For In3Ni2Pd (Cmmm), we look for the pressure giving a lattice parameter c of 4.2524 Å, accepting results within 0.0070 Å. The calculations use r2SCAN in VASP. Calculations can be carried out only at 0, 3, 6 and 12 GPa, so any answer is restricted to these settings.

A first calculation at 0 GPa returns 4.3791 Å. At this point the result is too high. It is known that pressure usually shortens the lattice parameters, so the search moves to 6 GPa, obtaining 4.3072 Å. The last two runs, joined by a straight line, point to about 10.6 GPa. Running at the nearest available setting, 12 GPa, gives 4.2486 Å. This lies within the tolerance, so the search ends.

The table below lists every run described above, in the order in which it was carried out.

```
pressure (GPa)   c (Å)
0               4.3791
6               4.3072
12              4.2486
```